### Setting the minimum direct gap of Mg5HgSe2S4 (P3m1) through the biaxial strain in the (11-20) plane

The question here is at which biaxial strain in the (11-20) plane the minimum direct gap of Mg5HgSe2S4 (P3m1) reaches 1.855 eV, within 0.007 eV. I answered it with LAK calculations in VASP. The crystal structures were relaxed beforehand with a different method, HSE06. Keep in mind that we can run it at -4.5, -3, -1.5 and 0 %, and at no other setting.

The first setting tried was 0 %, and it gave 1.887 eV. The first run was at one end of the available settings, and its result came out too high. That leaves only the settings on one side, so the next run used −1.5 %, which gives 1.851 eV. This result is close enough to 1.855 eV, so no further runs are needed. The search took two runs in total.